Calculations with WC in SIESTA are made, one candidate after another, to find which of 10 films with (100) faces reaches an electron affinity of 6.1 eV within 0.1 eV. Before these calculations, the structures were relaxed with a different method, PBE. Previous calculations have established the band gap of all candidates. The values are collected in the table that follows.

```
candidate       crystal structure    film  band gap (eV)
ZrO2(100)                P4_2/nmc   3.6 Å           3.56
VPO4(100)                     I-4  10.5 Å           0.41
LaNbSi2O8(100)              I-4m2   6.9 Å           2.41
SiGeO4(100)                  Cmmm   9.2 Å           2.17
HfO2(100)                P4_2/nmc   7.2 Å           3.66
Mg2SiSnN4(100)                I-4   4.7 Å           0.73
Ga4InAs5(100)                Imm2   6.2 Å           0.42
ZrHfO4(100)                  P2_1  10.2 Å           3.42
Si2Ge2SnC(100)               Imm2   3.8 Å           0.81
LaAlO3(100)                I4/mcm   5.4 Å           3.75
```

For films with (100) faces, previous results indicate that the electron affinity is mostly smaller where the band gap is larger. The choice of the next candidate is based on this trend.

The first calculation concerns Mg2SiSnN4(100), and the result is 3.6 eV.

Being too low, this result points to a crystal with a smaller band gap. The choice falls on VPO4(100) (0.41 eV), which yields 6.1 eV.

This value agrees with the target of 6.1 eV within the tolerance, so this crystal is the one sought.